## The density of states near the Fermi level of crystals that contain niobium: a search for a given value

Among 11 crystals that contain niobium, a crystal with a density of states near the Fermi level of 0.314 states/eV per atom, within 0.020 states/eV per atom, was sought. Candidates were calculated one after another with r2SCAN+rVV10 in the unnamed plane-wave code.

The search made use of the mean atomic mass, known for every candidate, as listed in the following table.

| candidate | mean atomic mass (u) |
|---|---|
| Zr2Nb2CN3 (P4mm) | 52.8 |
| TiNbSe (P4/nmm) | 73.2 |
| NbMoS4 (P-6m2) | 52.8 |
| Nb4Te3 (R-3m) | 107.8 |
| Ti2NbSe2S4 (P3m1) | 52.8 |
| ZrTaNbRu3 (P4mm) | 111.4 |
| NbMoSe4 (Cm) | 84.1 |
| NbPbO3 (cubic perovskite) | 69.6 |
| Hf2Nb2CN3 (P4mm) | 74.6 |
| TiTaNbRu3 (P4mm) | 104.2 |
| HfTaNbRu3 (P4mm) | 125.9 |

In selecting candidates, I relied on the trend found earlier for crystals that contain niobium: those with a higher mean atomic mass mostly showed a higher density of states near the Fermi level.

Starting with NbPbO3, the density of states near the Fermi level was found to be 0.393 states/eV per atom.

Since the result was too high, the next candidate was chosen with a lower mean atomic mass. This was Zr2Nb2CN3 (52.8 u), which gave 0.333 states/eV per atom.

It was thus the crystal the search had aimed at, and no further candidates were examined.